Density of Sr2TiSnO6 (P4/m) as a function of biaxial strain in the (110) plane

Question: at which biaxial strain in the (110) plane does the density of Sr2TiSnO6 (P4/m) reach 5.63 g/cm³, within 0.01 g/cm³? Answered by calculations with PET-OMat-S in UPET 0.3.1. Runs can be made only at -2.25, -1.5, -0.75 and 0 %.

First result, at 0 %, is 5.58 g/cm³. The value is too low. Given that stretching a crystal usually lowers its density, the appropriate next setting is −0.75 %. The run with −0.75 % gives 5.64 g/cm³. The result lies within the tolerance around the target 5.63 g/cm³. The search stops after two runs.